## Density of states near the Fermi level screening across films that contain vanadium

Target: a density of states near the Fermi level of 0.872 states/eV per atom, within 0.030 states/eV per atom, among 13 films that contain vanadium. Each candidate is calculated separately with PBEsol in VASP.

Table: mean nearest-neighbour distance of the candidates, from earlier calculations.

```
candidate     crystal structure                   film  mean nearest-neighbour distance (Å)
VSiC2(11-20)                R3m                  9.2 Å                                 1.86
VPtSi(110)         half-Heusler                  6.1 Å                                 2.43
VIr(110)                 P4/mmm                  9.6 Å                                 2.59
VMo3(010)                  Cmmm                  8.8 Å                                 2.60
V3B2(100)                P4/mbm                  8.5 Å                                 2.02
TiVO4(100)                 Cmmm                  9.7 Å                                 1.85
VWSi3Ge(010)               Amm2                  9.0 Å                                 2.53
NbVCN(11-20)               P3m1                  4.3 Å                                 1.98
Zr2VN3(010)                Immm                  8.9 Å                                 2.13
V2SiC(11-20)               R-3m                  4.3 Å                                 2.06
Hf2VCN2(010)               Imm2                  6.6 Å                                 2.12
VS(001)                    Pnma                 11.4 Å                                 2.27
HfVIr6(111)                   –  9 Å, V at the surface                                 2.60
```

The selection uses a trend seen in earlier results for films that contain vanadium: a larger mean nearest-neighbour distance mostly comes with a higher density of states near the Fermi level.

The first candidate is NbVCN(11-20). Its density of states near the Fermi level comes out as 0.779 states/eV per atom.

The result is too low. Hf2VCN2(010), with a larger mean nearest-neighbour distance of 2.12 Å, follows and gives 0.310 states/eV per atom.

With Hf2VCN2(010) the result moved away from the target. The dependence on mean nearest-neighbour distance is only approximate, and further candidates are tried. Since the result falls short of the target, the search turns to VMo3(010), whose mean nearest-neighbour distance is larger, at 2.60 Å. Its result is 0.874 states/eV per atom.

The search is complete after three runs: VMo3(010) gives 0.874 states/eV per atom.